Which pressure gives the target volume per atom for SrTiGa2Pt2 (Imm2)

I wanted to find the pressure at which SrTiGa2Pt2 (Imm2) had a volume per atom of 18.869 Å³, to within 0.020 Å³, and ran PET-OMAD-S calculations in UPET 0.3.1 to find it. The calculations could only be run at 0, 0.5, 1 and 2 GPa.

At 0.5 GPa, the first result was 18.928 Å³. With the result too high, I used the fact that pressure lowers the volume per atom to pick the side of the next step. 1 GPa gave 18.828 Å³. I stopped once it was clear that no setting would work. 0.5 GPa and 1 GPa are neighbours, and their results enclosed 18.869 Å³, but neither came within the tolerance. A straight line through the two results crosses the target at about 0.80 GPa. The closest actual result was 18.828 Å³, for 1 GPa.